# Search for the thickness of a film with (001) faces that gives CaO (rock salt) a target band gap

At which thickness of a film with (001) faces does CaO (rock salt) have a band gap of 4.001 eV? A deviation of up to 0.020 eV is accepted. The search uses HSE06@PBE calculations run in GPAW. Each crystal structure was first relaxed with PBE. The present values were calculated afterwards. Runs are possible only at the following settings: 4.8, 9.7, 14.5 and 19.4 Å.

At 14.5 Å, the first run gives 4.324 eV.

The result lies above the target. The direction of change is not yet known. A second run follows at 9.7 Å. It gives 4.272 eV.

The direction was right. The step was too short. A run at 4.8 Å follows and gives 4.010 eV.

The target of 4.001 eV is met within the tolerance. The search stops here.